## Finding the strain along [11-20] under uniaxial stress at which GaIn3Se3S (P3m1) reaches a target volume per atom

The volume per atom of GaIn3Se3S (P3m1) is to be brought to 27.34 Å³, within 0.02 Å³. The required strain along [11-20] under uniaxial stress is found by runs with PBE+D3(BJ), done in VASP 6.6.1. Runs are possible only at 0, +0.8, +1.6 and +2.4 %.

The first run is made at 0 %. It gives 27.24 Å³. The present value is too low. The side to search is set by a known relation: stretching a crystal usually gives it more volume. Accordingly +1.6 % is used. It yields 27.45 Å³.

The target is placed at about +0.76 % by a straight line through the last two runs. The run at +0.8 %, the nearest setting, gives 27.34 Å³. With this, the tolerance is met after three runs. No further runs are made.